Target: a maximum zone-centre phonon frequency without LO shift of 751 cm⁻¹ for MgSc2GeO6 (P2_1/c), to within 3 cm⁻¹. Variable: pressure. Calculations: r2SCAN, the unnamed code. Calculations are available only at 0, 5, 10 and 15 GPa.

The search begins at 0 GPa with a result of 713 cm⁻¹. The value from the first run, taken at the outermost setting, was too low. This left one side of the range open, and 5 GPa was tried next, with the result 732 cm⁻¹. By a linear estimate from the two latest runs, the target lies at about 10.0 GPa. The run is made at 10 GPa, the nearest possible setting, and gives 750 cm⁻¹. The deviation from the target 751 cm⁻¹ is within the tolerance, so the search stops here.